Among 8 crystals of space group Amm2, one with a minimum direct gap of 2.09 eV ± 0.06 eV is sought. Each candidate is calculated in turn, using vdW-DF-C09 in SIESTA. Earlier calculations give the following values of volume per atom for the candidates.

| candidate | volume per atom (Å³) |
|---|---|
| Ba2ZrTiO6 | 13.9 |
| BaSn2PbO6 | 14.3 |
| Al4SbAs3 | 24.8 |
| LiBiS2 | 22.4 |
| BaTiO3 | 12.8 |
| KLaTi2O6 | 11.8 |
| CaZn2CdO4 | 14.6 |
| SnPbSeS | 25.9 |

Among crystals of space group Amm2, a larger volume per atom mostly goes with a smaller minimum direct gap, according to earlier results. The search uses this. LiBiS2 is calculated first: 1.36 eV. The value is too low. CaZn2CdO4, with a smaller volume per atom of 14.6 Å³, comes next and gives 0.86 eV. Against the rule of thumb, CaZn2CdO4 lies further from the target. So volume per atom does not decide alone. The search goes on. Since the result was too low, the search moved to KLaTi2O6, a crystal with a smaller volume per atom of 11.8 Å³. Its value was 2.08 eV. With a target of 2.09 eV, this crystal meets the criterion, and no further crystals are needed.